## Which of the crystals that contain titanium has the required formation energy

Our task is to find, among 14 crystals that contain titanium, a crystal whose formation energy equals -1.0731 eV/atom within 0.1000 eV/atom. Calculations with SevenNet-0 in SevenNet are carried out for one candidate at a time.

The mean nearest-neighbour distance of each candidate is known from earlier calculations and is listed in the following table.

| candidate | structure | mean nearest-neighbour distance (Å) |
|---|---|---|
| Hf2Ti2NbN5 | R3m | 2.18 |
| TiNb3N4 | P-6m2 | 2.22 |
| TiCrCuS4 | Imma | 2.31 |
| Sr2TiPbO6 | I4/m | 2.13 |
| TiNbN2 | P-6m2 | 2.18 |
| Ti2NbMn3P6 | P-31m | 2.41 |
| RbLaTiNbO6 | F-43m | 2.17 |
| BaSrZrTiO6 | Pmmm | 2.19 |
| Lu2Ti2O7 | Fd-3m | 2.02 |
| TiAl2Ag | P4/mmm | 2.81 |
| KHf2TiO6 | Amm2 | 2.10 |
| Ti2NbPbO6 | R32 | 2.05 |
| ZrHfTi2O8 | I-4m2 | 1.87 |
| Ca2ZrTiO6 | P4mm | 2.00 |

Since earlier results for crystals that contain titanium show that a larger mean nearest-neighbour distance mostly accompanies a higher formation energy, we let the mean nearest-neighbour distance guide the choice. Starting with ZrHfTi2O8, we obtain -3.1866 eV/atom. The result falls short of the target. We therefore turn to TiCrCuS4, whose mean nearest-neighbour distance is larger at 2.31 Å, and obtain -0.9305 eV/atom. A linear estimate from the last two results places the target near a mean nearest-neighbour distance of 2.28 Å. The closest remaining candidate is TiNb3N4, with 2.22 Å. It yields -1.1345 eV/atom. The value is within the tolerance of the target, and this crystal is the one sought.